The volume per atom of ZrTi3O8 (Pm) as a function of share of Ti replaced by Hf

We look for the share of Ti replaced by Hf that brings the volume per atom of ZrTi3O8 (Pm) to 20.690 Å³, to within 0.100 Å³, calculating with PBE in CP2K. Only the settings 0, 33.3, 66.7 and 100 % were available for the calculations.

Our first run is at 0 %, and it comes out at 17.926 Å³. Because the starting setting was already at the edge of the range, a result that is too low leaves the search with only one direction to move in. Trying 66.7 % next gives 19.808 Å³. A straight line through the last two runs reaches the target at about 98 %. The nearest available setting is 100 %, which gives 20.669 Å³. That is close enough to the target of 20.690 Å³, and the search stops after three runs.

The runs discussed so far are summarised below in the order in which they were performed.

| share replaced (%) | volume per atom (Å³) |
|---|---|
| 0 | 17.926 |
| 66.7 | 19.808 |
| 100 | 20.669 |